A search was made for the biaxial strain in the (0001) plane that brought the volume per atom of ZnO (wurtzite) to 11.706 Å³, within 0.010 Å³, using calculations with PET-MAD-S 1.6 in UPET 0.3.1. The calculations were restricted to -1, -0.5, 0, +0.5 and +1 %, and no other settings were available.

The initial setting was 0 %, for which 11.802 Å³ was obtained. The current value was too high, and because stretching a crystal usually gives it more volume, the search turned to the side this implied. At −1 % the result was 11.682 Å³. With the target enclosed by the runs at −1 % and 0 %, the next calculation was carried out at −0.5 % and yielded 11.743 Å³. The search therefore found no suitable setting. Of the two neighbouring settings −1 % and −0.5 %, whose results lay on either side of the target of 11.706 Å³, −1 % was closer, with 11.682 Å³. Linear interpolation gave an estimate of about −0.80 %.